# Pressure as a means to set the lattice parameter a of Pt2Si (I4/mmm)

The question is at which pressure the lattice parameter a of Pt2Si (I4/mmm) reaches 3.906 Å, within 0.002 Å. Calculations with PBEsol in the unnamed plane-wave code answer it. The calculations cover only the settings 0, 2, 4, 6 and 8 GPa.

The search starts at 0 GPa. This gives 3.930 Å. The result so far is too high. Since pressure usually shortens the lattice parameters, the next setting is 2 GPa. It gives 3.922 Å. A linear estimate from the last two runs puts the target near 6.0 GPa. The closest available setting is 6 GPa, which gives 3.905 Å. This lies close enough to the target of 3.906 Å. The search stops after three runs.